# Selecting a crystal by band gap among crystals of space group R3m

Of 12 crystals of space group R3m, one with a band gap of 3.6 eV, within 0.2 eV, is sought. Each candidate is calculated in turn with HSE06 in VASP. The geometries used here come from a relaxation with PBE. The table gives the known mean atomic mass of each candidate.

\begin{tabular}{lr}
\hline
candidate & mean atomic mass (u) \\
\hline
Na3SI & 45.59 \\
SrHfO3 & 62.82 \\
ZnHgSeS & 94.25 \\
ZrTiPb2O6 & 64.95 \\
MgZn3HgS5 & 58.13 \\
SrTiO3 & 36.70 \\
Al4InP5 & 37.76 \\
Al4GaSb5 & 78.65 \\
ZnSnTeSe & 97.67 \\
Al5Sb2P3 & 47.14 \\
SrZrO3 & 45.37 \\
BeSnAs2 & 69.39 \\
\hline
\end{tabular}

In earlier results for crystals of space group R3m, the band gap is mostly smaller where the mean atomic mass is higher. This is used to select among the candidates.

First, Al4InP5. Result: 1.8 eV. Too low. Next candidate, lower in mean atomic mass: SrTiO3 (36.70 u), with 3.6 eV. This crystal is the one sought, and the search ends.